Using HSE06@PBE in GPAW 26.7.0, the electron affinity is calculated for one candidate after another, in order to find which of 10 films with (110) faces that contain oxygen reaches 2.1 eV within 0.1 eV. The geometries used here come from a relaxation carried out beforehand with PBEsol. Earlier calculations give the following values of band gap for the candidates.

```
candidate       crystal structure                    film  band gap (eV)
Zr3Hf2O10(110)                  –  7 Å, Hf at the surface           5.25
Si4SbN3O2(110)                  –  9 Å, Sb at the surface           1.20
Ge2N2O(110)                Cmc2_1                  19.7 Å           3.46
GeO2(110)                  C222_1                   4.4 Å           5.35
Lu2Si2O7(110)                C2/m                  10.6 Å           5.93
AlGaO3(110)                  C2/m                   8.7 Å           4.39
MgO(110)                rock salt                  13.4 Å           3.73
CdO(110)                        –  9 Å, Cd at the surface           1.39
Cd5S3O2(110)                    –  10 Å, O at the surface           1.64
MgZnO2(110)                P4/mmm                   6.4 Å           2.89
```

The choice is guided by earlier results for films with (110) faces that contain oxygen: where the band gap is larger, the electron affinity mostly takes a smaller value.

The search begins with Si4SbN3O2(110). Its electron affinity is calculated to be 4.1 eV.

The value is too high. Taking AlGaO3(110) next, whose band gap is 4.39 eV and thus larger, gives 3.7 eV.

The result lies above the target. The next choice is therefore Lu2Si2O7(110), whose band gap of 5.93 eV is larger. Its result is 2.1 eV.

The search is thus complete: this crystal meets the requirement within the tolerance.